The task is to find, among 10 crystals that contain palladium, a crystal with an elastic constant C13 of 72.66 GPa. The tolerance is 3.00 GPa. The calculations use PET-MAD-S 1.6 in UPET 0.3.1, one candidate at a time.

The following table lists the volume per atom of the candidates. Each value is taken from earlier calculations.

```
candidate  structure  volume per atom (Å³)
Ta3Pd2        I4/mmm                  16.7
K4PdPt          R-3m                  36.6
ZrPdPb2       P4/nmm                  22.5
InAuPd2        P-3m1                  17.3
Ag3Pd3Sn2        R3m                  17.3
InAu3Pd4       P-3m1                  19.4
PdPtTe2          R3m                  23.6
TaPdGe        P4/nmm                  16.7
In3Au2Pd         R3m                  22.2
CdPd2       P6_3/mmc                  17.1
```

Earlier results for crystals that contain palladium help here. In them, volume per atom and elastic constant C13 mostly move in opposite directions. The choice of candidate follows from this.

1. We start with PdPtTe2. The calculation gives 28.88 GPa.
2. The value lies below the target. So the next candidate should have a smaller volume per atom. We take Ta3Pd2, whose volume per atom is 16.7 Å³. The result is 143.32 GPa.
3. A linear estimate suggests a volume per atom of about 21.0 Å³. No remaining candidate is closer to this than In3Au2Pd, at 22.2 Å³. The calculation gives 72.57 GPa.

This value is close enough to 72.66 GPa. The search is complete after three runs.